Objective: find the shear strain between [1-100] and [0001] at which the mean nearest-neighbour distance of K2Al2Sb2O7 (P-3m1) reaches 1.9536 Å, within 0.0005 Å. Method: PBEsol calculations in the unnamed code. The accessible settings are limited to 0, +1.2, +2.4 and +3.6 %.

Run 1 at 0 %: 1.9609 Å. The first run used an end setting of the range and the result was too high. Only settings on one side remain. The next run uses +2.4 %, which gives 1.9539 Å. This is within tolerance of the target, and the search ends.